**The strain along [11-20] under uniaxial stress required for a chosen mean nearest-neighbour distance in Sc2GaInO6 (R3)**

We wish to determine the strain along [11-20] under uniaxial stress for which Sc2GaInO6 (R3) has a mean nearest-neighbour distance of 2.005 Å, allowing a tolerance of 0.001 Å. Each trial is a calculation with PBEsol, carried out in VASP. Runs may be carried out at -2.4, -1.2, 0, +1.2 and +2.4 %, and at no other settings.

Starting at +2.4 %, we obtain 2.021 Å. Because stretching a crystal usually moves its atoms apart, a result that is too high tells us on which side of the current setting to look. The next run uses +1.2 % and yields 2.019 Å.

We have moved the right way but have not yet gone far enough. A run at 0 % gives 2.017 Å. The change was in the right sense but too small. The next run is therefore made further on, at −2.4 %, and gives 2.005 Å. The result therefore meets the target within the tolerance. In total, four runs were needed.